Locating the pressure that gives W4SeS7 (P3m1) a chosen effective hole mass

Target: an effective hole mass of 0.78 mₑ for W4SeS7 (P3m1), within 0.01 mₑ. The setting varied is pressure, and each run uses PBE+D3(BJ) in GPAW. No settings other than 0, 0.5, 1 and 2 GPa are available for calculation.

At 0 GPa, the first result is 0.81 mₑ. Too high at the first, end-of-range setting. That leaves settings on one side only. The next, 1 GPa, gives 0.76 mₑ. A linear estimate from the last two runs puts the target near 0.60 GPa. The closest setting available, 0.5 GPa, gives 0.78 mₑ. This is within the tolerance, so the search ends.